**Finding the strain along [100] under uniaxial stress that gives Co3Cu2 (Immm) a desired transverse strain**

The question here is at which strain along [100] under uniaxial stress the transverse strain of Co3Cu2 (Immm) reaches −0.246 %, within 0.050 %. Calculations with LDA in VASP 6.6.1 are used to answer it. Calculations are available only at the following settings: -1.6, -0.8, +0.8 and +1.6 %.

The first run, at −0.8 %, gives 0.263 %. The value so far is too high. Since a crystal that is stretched in one direction usually shrinks across it, the next setting to try is +1.6 %, which gives −0.511 %.

Drawing a straight line through the two most recent results, the target lies at roughly +0.78 %. At the nearest setting, +0.8 %, the result is −0.255 %. Since this agrees with −0.246 % within the tolerance, the search is complete after three runs.

The table below lists every run described above, in the order in which it was carried out.

| strain (%) | transverse strain (%) |
|---|---|
| −0.8 | 0.263 |
| 1.6 | −0.511 |
| 0.8 | −0.255 |